Goal: a mean nearest-neighbour distance of 1.8055 Å, within 0.0400 Å. Candidates: 12 crystals of two elements. Method: rev-vdW-DF2 in CP2K, one candidate per run.

The table below gives the known mean atomic mass of each candidate.

```
candidate,mean atomic mass (u)
LuMg3 (Cu3Au type),62.0
CsO (P6_3/mmc),74.5
V2O5 (Cmcm),26.0
TiS3 (P2_1/m),36.0
AgW3 (P2/m),164.8
In2O3 (R-3c),55.5
SiC (P6_3mc),20.0
SrF2 (fluorite),41.9
HfS2 (P4_2/nmc),80.9
TiPd3 (Cu3Au type),91.8
ZrAg (P4/nmm),99.5
Ti3Ga (P6_3/mmc),53.3
```

The rule for crystals of two elements is simple. A higher mean atomic mass mostly comes with a larger mean nearest-neighbour distance. So mean atomic mass guides the search. AgW3 is calculated first. Its mean nearest-neighbour distance is 2.6892 Å. Above the target. The next candidate, HfS2, has a lower mean atomic mass of 80.9 u. It gives 2.5147 Å. That is too high. So a crystal with a lower mean atomic mass is next: V2O5, with 26.0 u. It gives 1.7012 Å. From the last two results, a straight line points to a mean atomic mass near 33.0 u. TiS3 is nearest among the rest, at 36.0 u. It gives 2.2567 Å. Result: no crystal found. The runs so far and the search rule place the mean atomic mass between 26.0 u and 36.0 u. No untried candidate lies in that range. The closest value came from V2O5, with 1.7012 Å.